Matching a required Debye temperature within a set of crystals that contain lanthanum

The task was to find which of 14 crystals that contain lanthanum has a Debye temperature of 392 K, within 8 K. The Debye temperature was calculated for one candidate at a time with PBEsol in SIESTA 5.4.2. The mean atomic mass of each candidate was already known and is listed below.

\begin{tabular}{lrr}
\hline
candidate & structure & mean atomic mass (u) \\
\hline
LaGa3 & Cu3Au type & 87 \\
LaTl3 & Cu3Au type & 188 \\
La3InC & Pm-3m & 109 \\
La4Se3S & Pm-3m & 103 \\
LaCoSeO2 & Pmm2 & 62 \\
Li2LaPb & Heusler & 90 \\
Sr2LaTaO6 & R-3 & 59 \\
LaPb3 & Cu3Au type & 190 \\
La3AlC & Pm-3m & 91 \\
Ca2LaTaO6 & C2/m & 50 \\
La3SnO & Pm-3m & 110 \\
La4SeS3 & Pm-3m & 91 \\
La3ZrO & Pm-3m & 105 \\
La3InN & Pm-3m & 109 \\
\hline
\end{tabular}

Among crystals that contain lanthanum, earlier data showed mean atomic mass and Debye temperature mostly moving in opposite directions: a higher mean atomic mass usually meant a lower Debye temperature. Candidates were picked accordingly.

1. The first candidate was LaGa3, with a Debye temperature of 290 K.
2. With the result too low, the search moved to a lower mean atomic mass: Sr2LaTaO6 (59 u), which gave 355 K.
3. Since the value fell short of the target, Ca2LaTaO6 was chosen for its lower mean atomic mass of 50 u. The result was 391 K.

This crystal fulfilled the target, 392 K, and the search ended after three runs.